Identification of a crystal with a target minimum optical phonon frequency among crystals that contain aluminium

Calculations with PET-OMat-S in UPET are used to search 12 crystals that contain aluminium for one with a minimum optical phonon frequency of 75.44 cm⁻¹, within 4.00 cm⁻¹. Only one candidate is calculated at a time.

The following values of the bulk modulus are available from earlier calculations.

| candidate | structure | bulk modulus (GPa) |
|---|---|---|
| Al3Ga3Fe2 | P2/m | 110 |
| TiAlCoCu | P4mm | 137 |
| Ti3Al2Cu | P2/m | 110 |
| Al3Co3CuPt | P4mm | 175 |
| AlGa6Sb4As3 | R3m | 50 |
| MnCrAlSb | P2_1 | 115 |
| AlInSbAs | Pmm2 | 49 |
| Al6Ni2Ru | P-3m1 | 113 |
| Al2CuPt | P4mm | 126 |
| Al2Ni3Cu3 | Pmm2 | 159 |
| TiTaAlW | P4mm | 166 |
| AlCo2Ag3 | P2/m | 107 |

Earlier results for crystals that contain aluminium show a tendency for a higher bulk modulus to go with a higher minimum optical phonon frequency, and this tendency guides the search.

AlCo2Ag3 is calculated first. The result is 46.28 cm⁻¹.

A value below the target calls for a crystal with a higher bulk modulus. The choice falls on TiAlCoCu (137 GPa), which yields 142.63 cm⁻¹.

From a linear estimate based on the last two results, the target should be met at a bulk modulus near 116 GPa. The closest candidate left is MnCrAlSb, with 115 GPa, for which 97.47 cm⁻¹ is obtained.

The value lies above the target. A candidate with a lower bulk modulus is therefore needed, and Al3Ga3Fe2, with 110 GPa, is calculated, giving 72.89 cm⁻¹.

This crystal meets the target within the tolerance, and no further candidates are examined after four runs.